## The biaxial strain in the (10-10) plane that gives Ta2NbN3 (P-6) a chosen density

At which biaxial strain in the (10-10) plane does the density of Ta2NbN3 (P-6) reach 12.12 g/cm³? A deviation of 0.02 g/cm³ is allowed. The runs use PBEsol in VASP. The settings at which a calculation may be performed are restricted to -1, -0.5, 0, +0.5 and +1 %.

Start at 0 %. The result is 12.22 g/cm³. So far the result was too high. It is known that stretching a crystal usually lowers its density. That pointed to +1 % as the next setting. The run gave 12.07 g/cm³. A linear estimate puts the target near +0.67 %. The nearest setting available is +0.5 %. There the result is 12.15 g/cm³. The search ends without a match. +0.5 % and +1 % are neighbouring settings. Their results bracket 12.12 g/cm³. Both miss the tolerance. +0.5 % comes closest, with 12.15 g/cm³. Linear interpolation puts the target at about +0.69 %.